Screening crystals of the Cu3Au type for a target lattice parameter a

The lattice parameter a of 12 crystals of the Cu3Au type is calculated one by one with vdW-DF-cx (SIESTA 5.4.2) until one reaches 4.9095 Å within 0.0400 Å.

Listed below: candidates and mean atomic mass (known beforehand).

| candidate | mean atomic mass (u) |
|---|---|
| ScGa3 | 63.53 |
| Fe3Pd | 68.49 |
| CaSn3 | 99.05 |
| TiPd3 | 91.78 |
| LaIn3 | 120.84 |
| LuIn3 | 129.86 |
| YPb3 | 177.63 |
| CaPb3 | 165.42 |
| TaRh3 | 122.42 |
| SrBi3 | 178.64 |
| ScIn3 | 97.35 |
| FePd3 | 93.78 |

The choice of candidates relies on earlier results for crystals of the Cu3Au type, in which a higher mean atomic mass has mostly come with a larger lattice parameter a. First candidate: ScGa3. Lattice parameter a: 4.0857 Å. This is too low, so the next candidate has a higher mean atomic mass: LuIn3, with 129.86 u. It gives 4.5473 Å. To bring the result up, CaPb3 is calculated next, with a higher mean atomic mass of 165.42 u. It gives 4.9037 Å. Result for CaPb3: 4.9037 Å. Within tolerance. Search ends.